The question is which of 8 crystals that contain magnesium has a band gap of 1.9 eV, within 0.2 eV. The band gap was calculated for one candidate at a time, with PBE in SIESTA 5.4.2. The crystal structures had been relaxed with PBEsol before these calculations. Below, the candidates are listed with their mean atomic mass, known in advance.

| candidate | structure | mean atomic mass (u) |
|---|---|---|
| Mg2CdHg3O6 | R3 | 71.6 |
| MgCdS2 | R3m | 50.2 |
| MgAl2Se2S2 | I4_1md | 42.9 |
| Mg2ZnO3 | P-3m1 | 27.0 |
| Mg3ZnF8 | Cmmm | 24.2 |
| CaMgO2 | R-3m | 24.1 |
| MgZnNi | Imma | 49.5 |
| Mg6ZnO7 | C2/m | 23.1 |

The choice of the next candidate is guided by earlier results for crystals that contain magnesium, in which a higher mean atomic mass mostly coincided with a smaller band gap.

The calculation for Mg3ZnF8, the first candidate, gives 5.9 eV. That is too high, so the next candidate should have a higher mean atomic mass: MgCdS2, at 50.2 u. It gave 2.0 eV. The result agrees with 1.9 eV, which identifies this crystal as the one sought.